At what thickness of a film with (110) faces does the minimum direct gap of BN (zinc blende) reach 3.326 eV, within 0.020 eV? We answer this with PBE calculations in GPAW 26.7.0. Only a fixed set of settings can be run: 5.1, 7.7, 10.3 and 12.8 Å.

We start at 12.8 Å. The result is 3.021 eV. The first run sat at one end of the settings, and the value was too low. There is nowhere to go but the other way. So the next run uses 10.3 Å, which gives 3.026 eV. Good direction, but we need more. At 7.7 Å the result is 3.062 eV. The last step helped but did not reach the target. We go further, to 5.1 Å. It gives 3.326 eV. That is within the tolerance, so the search stops here.